We look among 11 crystals that contain zinc for one with a longitudinal speed of sound of 4.995 km/s, within 0.200 km/s. Each candidate is calculated separately with SevenNet-l3i5 in SevenNet. From earlier calculations we have the following values of volume per atom for the candidates.

| candidate | structure | volume per atom (Å³) |
|---|---|---|
| ZnHgSe2 | P3m1 | 27.1 |
| MgZn5O6 | Cm | 12.4 |
| ThZnSe3 | Cmcm | 24.2 |
| ZrZnP | P-62m | 16.5 |
| MgZnSi2O6 | P2/m | 9.8 |
| Mg3ZnSe4 | Cm | 26.2 |
| Mg3ZnSe4 | P4/mmm | 20.6 |
| ZnSiO3 | C2/m | 9.8 |
| Ho2ZnPd | P4/mmm | 22.0 |
| MgZnF4 | I4_1md | 11.8 |
| Zn4SiGe3As8 | C2 | 23.4 |

In earlier work on crystals that contain zinc, crystals with a larger volume per atom mostly had a lower longitudinal speed of sound. We rely on this trend, within crystals that contain zinc, to pick the next candidate.

The first candidate is Zn4SiGe3As8, and its longitudinal speed of sound comes out as 4.150 km/s. With the value too low, the next choice is Mg3ZnSe4 (P4/mmm), which has a smaller volume per atom of 20.6 Å³ and gives 4.922 km/s. This is the crystal that meets the target of 4.995 km/s, so the search is complete.